Calculations with VASP, using mBJ, are performed candidate by candidate in order to find which of 10 crystals that contain tin has a band gap of 1.587 eV, within 0.100 eV. Before these calculations, the structures were relaxed using PBEsol.

The mean atomic mass is already known for every candidate and is listed in the following table.

```
candidate,mean atomic mass (u)
Sn2TeSe (R-3m),111.0
Ge5SnN8 (Pm),42.4
GeSnO4 (Cmmm),42.6
GeSnC2 (P-4m2),53.8
Sr2ZrSnO6 (Amm2),48.1
SiGeSn2O8 (P3),38.8
Cd2Sn2SeS3 (Cm),79.7
K2Sn2Se5 (C2/c),78.9
Si5Ge6Sn (Cm),57.9
Mg2CdSnO4 (I4mm),43.0
```

Earlier results for crystals that contain tin show that those with a higher mean atomic mass mostly have a smaller band gap, and this guides the choice of candidate.

Starting with Mg2CdSnO4, one obtains a band gap of 1.815 eV. Being too high, the result points towards a higher mean atomic mass. The choice falls on Sr2ZrSnO6 (48.1 u), which gives 4.150 eV. That Sr2ZrSnO6 moves the result away from the target indicates that the mean atomic mass is only a partial guide. The search is continued. As the result exceeds the target, the next candidate should have a higher mean atomic mass. K2Sn2Se5, with 78.9 u, yields 1.542 eV. This crystal therefore meets the requirement, and the search is complete.